**Finding the share of Te replaced by Se that gives HgTe (zinc blende) a wanted mean nearest-neighbour distance**

Question: what share of Te replaced by Se gives HgTe (zinc blende) a mean nearest-neighbour distance of 2.8467 Å, within 0.0080 Å? Runs at several settings with PBE+D4 in CP2K answer it. The available settings are 0, 25, 50, 75 and 100 %. Runs at other values are not possible.

Starting at 100 %, the value comes out as 2.6844 Å. First run: extreme setting, value too low. Only the settings on one side remain, so 50 % comes next. Result: 2.7391 Å. The change went the right way, so we go on to 0 %. The result is 2.8512 Å. With this, the target 2.8467 Å is met within the tolerance. The search is complete.